Searching among crystals with the cubic perovskite structure for a target elastic constant C44

To find a crystal with an elastic constant C44 of 69.85 GPa, within 6.00 GPa, among 14 crystals with the cubic perovskite structure, the candidates are calculated successively with r2SCAN in VASP. Previous calculations supply the following values of the formation energy for the candidates.

```
candidate,formation energy (eV/atom)
CsCdI3,-1.2673
SrHfO3,-3.7192
SrNbO3,-3.1421
LuCuO3,-1.9666
LaGaO3,-2.9712
CaSiO3,-3.1152
BaMoO3,-2.6635
RbPbBr3,-1.5267
BaWO3,-2.5921
LaCuO3,-2.2805
YAlO3,-3.5845
CaWO3,-2.4700
SrWO3,-2.5780
LaScO3,-3.6875
```

Previous results for crystals with the cubic perovskite structure indicate that the elastic constant C44 is mostly lower where the formation energy is higher. This relation informs the selection.

The search begins with LaCuO3, whose elastic constant C44 is calculated to be 89.28 GPa. To lower the result, the search moves to a higher formation energy, selecting RbPbBr3 (-1.5267 eV/atom). The value obtained is 4.02 GPa. A linear estimate from the last two results suggests a formation energy of roughly -2.1087 eV/atom. Among the candidates left, LuCuO3 (-1.9666 eV/atom) is nearest, and its calculation yields 72.60 GPa. This crystal is therefore the one sought, and the search ends.